There are 9 crystals that contain magnesium to choose from. We look for one with a minimum direct gap of 7.26 eV, within 0.09 eV. The minimum direct gap is calculated with GLLB-SC in GPAW, one candidate at a time. Structure relaxation was done separately, with r2SCAN. Each candidate comes with a known mean atomic mass. Here are the values.

```
candidate    structure  mean atomic mass (u)
Mg2HgC3N6         C2/m                 30.77
CsKMgSe2         P-4m2                 70.85
MgCN2             R-3m                 16.08
MgCd3Te2Se2       P3m1                 96.83
MgZnTe2           P3m1                 86.22
MgCd2Te2Se        P3m1                 97.22
MgPbSeS           Pmm2                 85.63
Mg2TeSe           R-3m                 63.80
MgCd2SeS2         Imm2                 65.37
```

Earlier data on crystals that contain magnesium help here. In these, the minimum direct gap is mostly smaller where the mean atomic mass is higher. This tells us which candidate to try.

The first calculation is for MgZnTe2. It gives 2.17 eV. We are below the target. Next is MgCN2, with a lower mean atomic mass of 16.08 u. Its result is 7.23 eV. The value agrees with 7.26 eV within the tolerance. So this crystal is the one we wanted.